Finding the biaxial strain in the (001) plane that gives ZrTiO4 (I-4m2) a desired mean nearest-neighbour distance

To find out which biaxial strain in the (001) plane gives ZrTiO4 (I-4m2) a mean nearest-neighbour distance of 1.9810 Å, within 0.0008 Å, we carry out a series of rigid-ion Morse calculations in LAMMPS. Calculations are available only at the following settings: 0, +1.5, +3 and +4.5 %.

At 0 %, the first run gives 1.9748 Å. With the result too low, we can rely on a simple physical fact: stretching a crystal usually moves its atoms apart. The setting that this suggests next is +3 %, and it gives 1.9885 Å. Following a straight line through the previous two results leads to about +1.4 %, so the next run is at +1.5 %. It gives 1.9814 Å. That is close enough to the target of 1.9810 Å, and the search stops.